Calculations with mBJ in VASP 6.6.1 are used to identify which of 10 crystals of space group C2/m reaches an effective hole mass of 2.262 mₑ, within 0.060 mₑ. The candidates are treated one at a time. Before these calculations, the structures were relaxed with a different method, PBEsol.

For each candidate, the minimum direct gap is already known from previous calculations:

| candidate | minimum direct gap (eV) |
|---|---|
| Ti3SiO8 | 2.59 |
| Li2InBiS4 | 2.64 |
| Li2ScBiS4 | 2.23 |
| Al2O3 | 6.69 |
| HfGe3O8 | 3.81 |
| TiGe3O8 | 3.34 |
| Ge3SnO8 | 3.12 |
| ZrGe3O8 | 3.71 |
| SiSn3O8 | 2.83 |
| LaY5Ta2O14 | 4.68 |

Among crystals of space group C2/m, previous calculations indicate that a larger minimum direct gap usually goes with a larger effective hole mass. This trend informs which candidate to examine next.

For HfGe3O8, the first crystal examined, the result is 1.775 mₑ. Too low, then. Moving to a larger minimum direct gap leads to LaY5Ta2O14 (4.68 eV), for which the calculation returns 2.250 mₑ. The result identifies this crystal as the one sought, which concludes the search.